Which of these 14 crystals that contain aluminium has a longitudinal speed of sound of 4.24 km/s, within 0.20 km/s? We find out by calculating one candidate after another with PET-OMAD-S in UPET. The mean atomic mass is known for all candidates. Here it is:

| candidate | structure | mean atomic mass (u) |
|---|---|---|
| Al2In2Sb3As | R3m | 90 |
| AlRh2W | P4/mmm | 104 |
| YSc2Al3N6 | C2/m | 29 |
| AlGa2InAs2N2 | Cm | 57 |
| Al4In4Sb7As | Fmm2 | 93 |
| Al3Ga3Sb2P4 | Cm | 55 |
| Al6AsN5 | P31m | 26 |
| AlInF6 | R-3 | 32 |
| Sc3Al3Ga2P8 | Cmm2 | 38 |
| AlIn2SbAs2 | Cm | 88 |
| Al2BAs2P | Imm2 | 41 |
| Al2CoRu | P4/mmm | 53 |
| AlB2SbP2 | I-4m2 | 39 |
| TaVAl6 | Cmmm | 49 |

Earlier results for crystals that contain aluminium show that those with a higher mean atomic mass mostly have a lower longitudinal speed of sound. That guides the choice here.

Al3Ga3Sb2P4 first. Its longitudinal speed of sound is 5.46 km/s. Too high, so we go to a higher mean atomic mass: AlIn2SbAs2 (88 u), which gives 4.08 km/s. That matches the target of 4.24 km/s, so this crystal is the one, found after two runs.